The question here is which of 8 crystals of two elements reaches a maximum zone-centre phonon frequency without LO shift of 411.88 cm⁻¹, within 20.00 cm⁻¹. Candidates are calculated one after the other with LDA, using Quantum ESPRESSO.

For each candidate, the volume per atom is already known from previous calculations. These values are listed below.

```
candidate,volume per atom (Å³)
RuSe2 (Pnnm),17.6
Li2O (antifluorite),7.6
MoC (rock salt),10.0
LiBr (rock salt),18.7
LiH (rock salt),7.5
BN (wurtzite),5.8
GaSb (wurtzite),27.6
YAg2 (cubic Laves),19.8
```

Within crystals of two elements, previous results show an opposite trend between the two properties: as the volume per atom increases, the maximum zone-centre phonon frequency without LO shift mostly decreases. The next candidate is chosen with this in mind.

The first candidate is YAg2, and its maximum zone-centre phonon frequency without LO shift comes out as 234.07 cm⁻¹. The last result is too low, so a crystal with a smaller volume per atom is next: RuSe2, whose volume per atom is 17.6 Å³. It gives 295.52 cm⁻¹. Too low, so the next choice is MoC, whose volume per atom is smaller (10.0 Å³). The result is 414.77 cm⁻¹. This is the crystal that was looked for, found after three runs.